### Controlling the lattice parameter a of BaCaTi2O6 (I-42m) through the share of Ti replaced by Hf

The question addressed here was at which share of Ti replaced by Hf the lattice parameter a of BaCaTi2O6 (I-42m) would equal 5.5594 Å to within 0.0100 Å. It was answered with LDA calculations in VASP. The grid of settings comprised 0, 25, 50, 75 and 100 % only.

The first run, at 75 %, gave 5.6017 Å. As the first result lay above the target and its dependence on the setting was not yet known, the next run was made at 25 %. This gave 5.4989 Å.

According to a linear estimate based on the last two runs, the target lay at about 54 %. The next run was therefore made at 50 %, giving 5.5529 Å. This lay close enough to the target of 5.5594 Å, and the search stopped after three runs.

The table below lists the complete set of runs, ordered as they were carried out.

```
share replaced (%),a (Å)
75,5.6017
25,5.4989
50,5.5529
```